## Picking a crystal by its formation energy from crystals that contain aluminium

Which of these 15 crystals that contain aluminium has a formation energy of -1.04 eV/atom, within 0.06 eV/atom? We calculate the formation energy for one candidate at a time, using r2SCAN in VASP 6.6.1.

The table below lists the mean nearest-neighbour distance for each candidate, taken from earlier calculations.

| candidate | mean nearest-neighbour distance (Å) |
|---|---|
| TiTaAl2 (P4/mmm) | 2.822 |
| Al2GaIn5Sb5P3 (Pm) | 2.575 |
| Al2Au2C3 (R3m) | 2.005 |
| Al3P2N (Pm) | 2.091 |
| Al5GaSbAs3P2 (Cm) | 2.426 |
| Al6SbAs4P (C222) | 2.447 |
| Al2PN (Pmc2_1) | 2.025 |
| YSc2AlN4 (Cmme) | 2.201 |
| Al2HgS4 (I-4) | 2.302 |
| ThAl2Pt (Cmcm) | 2.792 |
| LaScAl4 (Pmma) | 2.871 |
| Al2GaInN4 (Cm) | 1.926 |
| CdAl2O4 (spinel) | 1.965 |
| Ta3Al5 (P4/mmm) | 2.797 |
| Al3Te4 (Fd-3m) | 2.707 |

Earlier results for crystals that contain aluminium show that those with a larger mean nearest-neighbour distance mostly have a higher formation energy. We use this to guide our choice.

1. We start with ThAl2Pt. Its formation energy comes out as -0.90 eV/atom.
2. We are above the target, which points to a smaller mean nearest-neighbour distance. The next candidate is Al3Te4, with a mean nearest-neighbour distance of 2.707 Å, and it gives -0.39 eV/atom.
3. This time the rule of thumb did not work: the result for Al3Te4 moved away from the target. Other things besides the mean nearest-neighbour distance matter, and the search goes on. Since the result is too high, the next candidate should have a smaller mean nearest-neighbour distance. We take Al5GaSbAs3P2 (2.426 Å) and get -0.53 eV/atom.
4. Too high. So we look for a smaller mean nearest-neighbour distance and choose YSc2AlN4, at 2.201 Å. Its result is -1.76 eV/atom.
5. Following a straight line through the two latest results, we want a mean nearest-neighbour distance near 2.333 Å. Al2HgS4, with 2.302 Å, is the closest one left. It gives -1.00 eV/atom.

This is the one we were after, with the target of -1.04 eV/atom met, and the search ends after five runs.